At which strain along [11-20] under uniaxial stress does the volume per atom of In3SbAs2 (P3m1) come to 31.82 Å³, within 0.02 Å³? Calculations with PET-OMat-S, run in UPET 0.3.1, are used to answer this. The available settings are limited to -1.5, -0.75, 0, +0.75 and +1.5 %.

The first run is made at 0 %. Result: 31.94 Å³. So far the result is too high. It is known that stretching a crystal usually gives it more volume. The next setting was therefore -1.5 %, which gave 31.72 Å³. A straight line through the two latest results meets the target at about -0.82 %. The setting -0.75 % is taken as nearest and gives 31.83 Å³. This is within the tolerance of the target, and the search ends.